At which pressure does the Fermi velocity of MnNi2Ge (Heusler) come to 5.101 ×10⁵ m/s, within 0.005 ×10⁵ m/s? We find out with SCAN in VASP. Before these calculations we relax all structures with PBE. Our data set gives results at 0, 2.5, 5, 7.5 and 10 GPa only.

At 10 GPa the calculation gives 5.194 ×10⁵ m/s. The first run used a setting at one end of the range and gave a value that is too high. Only settings on one side remain. The next run therefore uses 7.5 GPa, which gives 5.188 ×10⁵ m/s.

The change helps, but too little. The next run goes further, to 5 GPa, and yields 5.174 ×10⁵ m/s. The direction is right, the step too short. At 0 GPa the result is 5.101 ×10⁵ m/s. This meets the target of 5.101 ×10⁵ m/s. The search ends.